# Matching a target effective electron mass within a set of crystals of space group P4mm that contain oxygen

Which of 11 crystals of space group P4mm that contain oxygen has an effective electron mass of 0.328 mₑ, within 0.020 mₑ? We calculate the effective electron mass with rev-vdW-DF2 in Quantum ESPRESSO 7.5, one candidate at a time. Earlier calculations give the minimum direct gap of each candidate, listed in the table below.

```
candidate    minimum direct gap (eV)
MgSn3O4                         1.84
ZnSn3O4                         1.69
MgGe2O3                         1.57
PbZrO3                          2.63
CdSn3O4                         1.25
MgSn5O6                         1.55
SnPbO3                          1.93
Zn2Ge3Sn3O8                     1.22
Sn5PbO6                         1.54
AlSbO3                          2.04
LiSbO2                          1.81
```

For crystals of space group P4mm that contain oxygen, a larger minimum direct gap mostly goes with a smaller effective electron mass, according to earlier results. This helps us decide which candidate to try.

Our first run is for Zn2Ge3Sn3O8, which gives 0.666 mₑ. We need a lower result, which points to a larger minimum direct gap. LiSbO2, with 1.81 eV, gives 0.857 mₑ. This goes against the rule of thumb: LiSbO2 takes us further from the target. Clearly the minimum direct gap is not the only factor, and the search goes on. Since we are above the target, we move to a larger minimum direct gap and try PbZrO3, with a minimum direct gap of 2.63 eV. This gives 0.331 mₑ. We are within the tolerance now, so the search stops here with this crystal after three runs.